Using FLEUR with PBE, we search for the pressure at which KNaO (half-Heusler) reaches a minimum direct gap of 2.885 eV, within 0.080 eV. Calculations are available only at the following settings: 0, 5, 10, 15 and 20 GPa.

The first run, at 5 GPa, gives 2.449 eV. The value is too low. Since one run cannot tell us in which direction to move, we try a second setting, 10 GPa, and obtain 2.849 eV. This is within the tolerance of the target, so the search ends here.